The biaxial strain in the (001) plane at which the mean nearest-neighbour distance of Fe7Co6Ni (P2/m) reaches 2.4704 Å, within 0.0004 Å, was determined from MEAM calculations performed with LAMMPS. The search is limited to the values -1, -0.5, 0, +0.5 and +1 %, at which calculations can be performed.

A first run at 0 % gave 2.4682 Å. The value obtained so far was too low. Since stretching a crystal usually moves its atoms apart, the search moved to +1 %, which gave 2.4706 Å. The target of 2.4704 Å is thus met within the tolerance, and the search was concluded after two runs. Exactly 2.4704 Å would be reached at approximately +0.917 %, as estimated by interpolation between the runs.